The workflow varies the pressure for BaSe (rock salt). It stops when the calculated mean nearest-neighbour distance is within 0.010 Å of 3.294 Å. All runs use PBEsol in CP2K. Runs are possible only at the following settings: 0, 2, 4 and 8 GPa.

The starting setting is 0 GPa. The calculated value there is 3.313 Å. The value so far is too high. Since pressure usually brings the atoms closer together, the next setting is taken from the side this points to. That setting is 2 GPa. It gives 3.261 Å. No available setting meets the tolerance. The neighbouring settings 0 GPa and 2 GPa give results on either side of 3.294 Å. Of the two, 0 GPa comes closest, with 3.313 Å. Linear interpolation places the target near 0.7 GPa.